Our task concerns SiH9C3Cl (P2_1/m). We look for the pressure at which its mean nearest-neighbour distance is 1.212 Å, within 0.001 Å. The calculations use r2SCAN+D3(BJ) and run in the unnamed plane-wave code. Only the following settings can be chosen for a run: 0, 2, 4 and 8 GPa.

First we try 0 GPa. We obtain 1.218 Å. The current value is too high. Here the physics helps, since pressure usually brings the atoms closer together. The next setting is therefore 2 GPa. It gives 1.215 Å.

The last two runs define a straight line. That line hits the target near 4.0 GPa. We run at 4 GPa, the nearest setting, and obtain 1.212 Å. This result is within the tolerance. No more runs are needed.